This entry determines the strain along [100] under uniaxial stress at which CdHg2Te3 (C2) attains a minimum direct gap of 0.579 eV, within a tolerance of 0.004 eV. The calculations use PBEsol and were run in VASP. It should be understood that results can be obtained solely at -0.75, 0, +0.75 and +1.5 %.

The first run, at 0 %, gives 0.589 eV. As the result is too high and its dependence on the setting is not yet known, a second run is carried out at +0.75 %. The value obtained is 0.578 eV.

This value lies within the tolerance, so no further runs are needed. Interpolated between the runs, the exact target of 0.579 eV lies at approximately +0.682 %.